At which pressure does the volume per atom of MoSi2 (I4/mmm) reach 12.7 Å³, to within 0.1 Å³? Calculations with PET-OMAD-S in UPET are used to find out. A run may be requested at 0, 5, 10 and 15 GPa, but not at any other setting.

At 0 GPa, the starting point, the result is 13.3 Å³. The value so far is too high. Since pressure lowers the volume per atom, the next setting to try is 10 GPa, which gives 12.7 Å³. Since this is close enough to 12.7 Å³, the search ends at this point.